Calculations with PBE+D3(BJ) in GPAW 26.7.0 are used to find out at which strain along [11-20] under uniaxial stress the uniaxial stress of HfTeS (P3m1) equals -0.87 GPa, within 0.20 GPa. Only the following settings are available for runs: -2, -1, +1 and +2 %.

The run at -2 % comes first and gives -1.67 GPa. Because more stretching needs more tensile stress, a result that is too low points toward +1 %. Running at +1 %, we obtain 0.90 GPa. A straight line through the last two runs reaches the target at about -1.1 %. The nearest available setting is -1 %, which gives -0.84 GPa. We have reached the target of -0.87 GPa within the tolerance, which ends the search.